For InSb (zinc blende), find the biaxial strain in the plane normal to [111] that gives an energy above the undeformed crystal of 3.0 meV/atom, within 0.6 meV/atom. Method r2SCAN, program unnamed. Only +0.42, +0.83, +1.25, +1.67, +2.08 and +2.5 % are available as settings.

Beginning at +0.83 %: 1.4 meV/atom. The energy rises as the crystal is deformed further. With the value too low, this points to +1.25 %, which gives 3.1 meV/atom. This is within tolerance, and the search ends after two runs.